**Fermi velocity among crystals that contain nitrogen**

The aim is to identify, among 14 crystals that contain nitrogen, a crystal with a Fermi velocity within 0.200 ×10⁵ m/s of 2.449 ×10⁵ m/s. The Fermi velocity is obtained with PBE in ABINIT 10.8.3 for a single candidate at a time.

The mean nearest-neighbour distance of each candidate, known from earlier calculations, is listed in the table below.

| candidate | structure | mean nearest-neighbour distance (Å) |
|---|---|---|
| Nb2CN | P3m1 | 2.04 |
| TaNbN2 | P4/mmm | 2.21 |
| CdSiN2 | P-6m2 | 2.14 |
| TiMoN2 | P-3m1 | 2.15 |
| ZrInCN | P4/mmm | 2.32 |
| NbN | zinc blende | 2.06 |
| VN | WC type | 2.06 |
| GaSbAsN | Pmm2 | 2.25 |
| VN | zinc blende | 1.93 |
| CrInCN | P4/mmm | 2.26 |
| HgSiBiN | P3m1 | 2.14 |
| GaN | WC type | 2.18 |
| GaInAsN | Pmm2 | 2.21 |
| ZrTiN2 | P4/mmm | 2.22 |

The choice follows a trend seen in earlier results for crystals that contain nitrogen, in which a larger mean nearest-neighbour distance mostly goes with a higher Fermi velocity.

The search begins with ZrTiN2. Its Fermi velocity is calculated to be 7.206 ×10⁵ m/s.

Since the value is too high, Nb2CN is calculated next, its mean nearest-neighbour distance (2.04 Å) being smaller. The result is 3.295 ×10⁵ m/s.

As the result exceeds the target, the next candidate should have a smaller mean nearest-neighbour distance. VN (zinc blende), with 1.93 Å, gives 2.340 ×10⁵ m/s.

With 2.340 ×10⁵ m/s, VN (zinc blende) reaches the target after three runs.